How the c-axis lattice thermal conductivity at 300 K of SiC (P3m1) responds to strain along [1-100] under uniaxial stress

The aim is to find the strain along [1-100] under uniaxial stress at which the c-axis lattice thermal conductivity at 300 K of SiC (P3m1) reaches 204.8 W/(m K), within 1.0 W/(m K). Calculations with PBEsol in GPAW answer this. Only the settings -2, -1, 0, +1 and +2 % were available for the runs.

A first calculation at -1 % returns 212.3 W/(m K). The target is lower than this. A second point at -2 % is taken to find the direction. It returns 216.2 W/(m K).

A linear estimate from the last two points puts the target near +0.9 %. We run at +1 %, the closest setting available. The result is 197.2 W/(m K). A straight line through the last two runs reaches the target at about -0.2 %. The nearest available setting is 0 %. It gives 205.3 W/(m K). The result falls within the tolerance. In total, the search took four runs.